### LaIrGe3 (I4mm): finding the pressure that gives a target mean nearest-neighbour distance

The aim is to find the pressure at which the mean nearest-neighbour distance of LaIrGe3 (I4mm) reaches 2.5835 Å, within 0.0020 Å. Calculations with r2SCAN in the unnamed code are used to answer this. Runs can be performed at 0, 2, 4 and 6 GPa, and at no settings in between.

We start at 0 GPa, where the calculation yields 2.5951 Å. At this point the result is too high. It is known that pressure usually brings the atoms closer together. This points the search toward 2 GPa, where the value is 2.5842 Å. This is within the tolerance of the target, so the search ends here.